**Setting the biaxial strain in the (0001) plane so that CaAl2Si2 (P-3m1) has the required maximum zone-centre phonon frequency without LO shift**

Find the biaxial strain in the (0001) plane that brings the maximum zone-centre phonon frequency without LO shift of CaAl2Si2 (P-3m1) to 362.53 cm⁻¹ within 2.00 cm⁻¹. Calculations use PBE in VASP. The available settings are 0, +1, +2 and +3 %. Runs cannot be performed anywhere else.

The first run, at +3 %, gives 339.83 cm⁻¹. Since the first run was already at an end of the range and came out too low, all remaining settings lie on one side. +2 % is next and gives 351.14 cm⁻¹. A straight line through the last two runs reaches the target at about +1.0 %. The nearest available setting is +1 %, which gives 362.35 cm⁻¹. That lies within the tolerance, and the search is complete after three runs.